Goal: find which of 13 crystals of 5 elements has an effective hole mass of 0.547 mₑ, within 0.060 mₑ. We calculate the effective hole mass one candidate at a time with PBEsol in VASP. Earlier calculations give the band gap for all candidates, collected in this table.

| candidate | band gap (eV) |
|---|---|
| GaInP2N4O2 (P1) | 3.027 |
| Cs2Pb2IBr2Cl3 (Pmm2) | 1.521 |
| CsRbTl2BrCl5 (Imm2) | 0.641 |
| Al3InCu2Au2Te8 (C2) | 0.445 |
| Al2GaInSe5S (Pm) | 0.703 |
| Al7InSb2As2P4 (Cm) | 0.604 |
| Sc2AlGaInN5 (Imm2) | 1.378 |
| Mg2ZnCd2Se2S3 (Cm) | 1.477 |
| MgCd4HgSe3S3 (Cm) | 0.680 |
| Al5In2Sb3AsP3 (Cm) | 0.558 |
| Cs2Y2Hg2SeS5 (Amm2) | 1.786 |
| HfTiSiGeO8 (Pm) | 1.834 |
| HfTiSn2Pb4O12 (I4mm) | 2.214 |

In earlier results for crystals of 5 elements, those with a larger band gap mostly showed a larger effective hole mass. So we lean on the band gap when choosing.

We started with MgCd4HgSe3S3. Its effective hole mass comes out at 0.245 mₑ.

That falls short. Trying a larger band gap with Sc2AlGaInN5 (1.378 eV) gives 0.473 mₑ.

Going by a linear estimate, the target sits at a band gap of about 1.605 eV. We ran Cs2Pb2IBr2Cl3 (1.521 eV), the closest left, and got 0.199 mₑ.

Not what the rule of thumb predicted: Cs2Pb2IBr2Cl3 is further off. Band gap isn't everything here. On to the next. We are below the target. The next crystal, HfTiSn2Pb4O12, has a larger band gap (2.214 eV) and gives 0.760 mₑ.

Drawing a straight line through the two latest points suggests a band gap near 1.951 eV. So next is HfTiSiGeO8 (1.834 eV): 1.688 mₑ.

That went the wrong way for HfTiSiGeO8. Band gap clearly isn't the whole story, but the search goes on. Since the value exceeds the target, the next candidate is Cs2Y2Hg2SeS5, whose band gap is smaller at 1.786 eV. Its result is 0.558 mₑ.

Cs2Y2Hg2SeS5 meets the target with 0.558 mₑ, after six runs.